Among 10 films with (11-20) faces, one with an ionisation energy of 4.755 eV, within 0.090 eV, is sought. Calculations use PBEsol in Quantum ESPRESSO, one candidate per run. Earlier calculations provide the following band gaps for the candidates.

| candidate | crystal structure | film | band gap (eV) |
|---|---|---|---|
| ZnCd3Se4(11-20) | P3m1 | 6.3 Å | 1.8 |
| La2CuAgSi2(11-20) | P-6m2 | 4.2 Å | 0.1 |
| Al2AsP(11-20) | R3m | 9.9 Å | 0.8 |
| AlIn2Sb2P(11-20) | P3m1 | 8.7 Å | 0.8 |
| LiNbS3(11-20) | R-3 | 6.1 Å | 0.9 |
| GaAlP2(11-20) | R3m | 7.7 Å | 1.2 |
| Al3GaSb4(11-20) | R3m | 8.7 Å | 0.6 |
| GaAgO2(11-20) | R-3m | 9.0 Å | 0.7 |
| ZnCdSeS(11-20) | P3m1 | 8.0 Å | 1.9 |
| CaScTlN2(11-20) | R3m | 3.4 Å | 1.0 |

Earlier results for films with (11-20) faces mostly pair a larger band gap with a higher ionisation energy. The next candidate is chosen on that basis.

First run: ZnCd3Se4(11-20), giving 5.855 eV. The value is too high. GaAlP2(11-20), whose band gap is smaller at 1.2 eV, gives 5.582 eV. Al2AsP(11-20) follows, chosen for its smaller band gap of 0.8 eV. Result: 5.495 eV. The result is above target. Next is Al3GaSb4(11-20), with a smaller band gap of 0.6 eV, giving 4.813 eV. With this result inside the tolerance, this crystal is the answer. The search ends.